We look for a density of 5.385 g/cm³, within 0.200 g/cm³, among 11 crystals that contain selenium. Each candidate gets its own PET-OMAD-S calculation in UPET.

The following table gives the mean atomic mass, known in advance, for all candidates:

```
candidate    structure  mean atomic mass (u)
ZnHg4Te4Se         R3m                 145.7
Bi4Te3Se3           Pm                 145.6
PdSeS            P2_13                  72.5
NaLiAl2Se4      C222_1                  50.0
MgIn4CdSe8       F-43m                  87.7
SrTi2SnSe6      P4/mmm                  77.6
ZrZnCu2Se4         I-4                  74.9
Mg5Te3Se2        I-4m2                  66.2
CdHg3Te2Se2         Pm                 140.9
Mg3CdSe2S2        Cmm2                  50.9
Mg4Te3Se         P-43m                  69.9
```

We rely on a trend seen in crystals that contain selenium. There, the density is mostly higher when the mean atomic mass is higher. The trend applies only to crystals that contain selenium. For the first candidate, MgIn4CdSe8, the density is 5.600 g/cm³. Since the result is too high, the next choice is SrTi2SnSe6, with a lower mean atomic mass of 77.6 u. The calculation gives 5.368 g/cm³. This is within the tolerance. The search is complete.